We want to find the strain along [010] under uniaxial stress at which NiPdSn2 (Pmc2_1) has a volume per atom of 18.28 Å³, with a tolerance of 0.02 Å³. To do this, we run PET-OMat-S calculations in UPET 0.3.1 at several settings. Only a fixed set of settings is available for the runs, namely -3, -1.5, 0, +1.5 and +3 %.

Our first calculation is at 0 %. The result is 18.46 Å³.

The result so far is too high. Since stretching a crystal usually gives it more volume, the next setting should lie on the side that corrects this, so we ran -3 %, which gave 18.29 Å³. This meets the target: at -3 %, the value is 18.29 Å³. The search took two runs.